Among 9 crystals that contain magnesium, we seek one whose shear modulus is 18 GPa, to within 1 GPa. Runs in VASP with PBEsol give the shear modulus candidate by candidate. The formation energy of each candidate is known from earlier calculations and appears below.

| candidate | structure | formation energy (eV/atom) |
|---|---|---|
| MgHg2Te3 | P3m1 | -0.363 |
| Mg2SeS | P3m1 | -1.307 |
| Mg2ZnCdSO3 | Pm | -1.718 |
| SrMg2 | P6_3/mmc | -0.109 |
| MgSiAs2 | P3m1 | -0.109 |
| MgZnCdTe3 | P6_3mc | -0.511 |
| Mg4ZnO5 | C2/m | -2.540 |
| Mg3CdI2N2 | Cmm2 | -0.579 |
| MgInBi | P4/nmm | -0.119 |

The choice follows a trend seen in earlier results for crystals that contain magnesium. Those with a higher formation energy mostly have a lower shear modulus.

The first calculation treats MgSiAs2 and yields 11 GPa. The result falls short of the target. We move to a lower formation energy and pick MgHg2Te3 (-0.363 eV/atom), which gives 13 GPa. The value is too low. Next comes MgZnCdTe3, with a lower formation energy of -0.511 eV/atom, and it gives 15 GPa. A linear estimate points to a formation energy of roughly -0.733 eV/atom. The closest remaining candidate is Mg3CdI2N2, with -0.579 eV/atom. It yields 19 GPa. The value falls within the tolerance, which makes this the crystal the search looks for.